## Determining the biaxial strain in the (001) plane needed for a given volume per atom of Fe3O4 (Fd-3m)

We wish to determine the biaxial strain in the (001) plane that brings the volume per atom of Fe3O4 (Fd-3m) to 10.24 Å³, to within 0.01 Å³. The calculations are made in Quantum ESPRESSO with PBEsol. The available settings are limited to -1.6, -0.8, 0, +0.8 and +1.6 %, and the answer must be sought among these.

A first calculation is made at 0 %. The result is 10.12 Å³.

The value so far is too low. We know that stretching a crystal usually gives it more volume, so the next setting to try is +1.6 %. It gives 10.25 Å³. This lies within the tolerance, and we stop the search at this point.